Calculations with LDA in PySCF 2.15.1 are used to find which of 10 crystals of space group P3m1 has a minimum direct gap of 1.19 eV. Candidates are taken one by one, and a deviation of up to 0.03 eV is accepted. The structures were relaxed with a different method, r2SCAN+D3(BJ), before these calculations. The mean atomic mass of every candidate is known beforehand:

| candidate | mean atomic mass (u) |
|---|---|
| ScInTe3 | 108.5 |
| Pt4SeS7 | 90.3 |
| ZrSeS | 67.4 |
| HfSnSe3S | 94.4 |
| W2TeSeS2 | 106.4 |
| Mo2Se3S | 76.8 |
| WMoSeS3 | 75.8 |
| AlH2N | 10.8 |
| ScInS3 | 51.2 |
| ScInSe3 | 79.3 |

In crystals of space group P3m1, as earlier results show, the minimum direct gap mostly falls as the mean atomic mass rises: a higher mean atomic mass goes with a smaller minimum direct gap. This guides the search.

1. ScInS3 is calculated first. The result is 1.55 eV.
2. The result is above the target. A crystal with a higher mean atomic mass is next, ZrSeS at 67.4 u, and it gives 1.17 eV.

That matches the target of 1.19 eV, so this is the crystal sought. The search stops here.